Finding the biaxial strain in the (0001) plane at which GaIn6Sb7 (R3m) reaches a target density

The question is at which biaxial strain in the (0001) plane the density of GaIn6Sb7 (R3m) reaches 5.777 g/cm³, within 0.010 g/cm³. This can be answered with calculations using PET-OMAD-S in UPET. Runs can be set up at -1.6, -0.8, 0, +0.8 and +1.6 %, but not at any setting other than these.

The first run, at 0 %, gives 5.657 g/cm³.

Here it helps to recall that stretching a crystal usually lowers its density. The value is currently too low, so the next run uses -1.6 % and gives 5.784 g/cm³. This result is close enough to 5.777 g/cm³, and the search ends after two runs.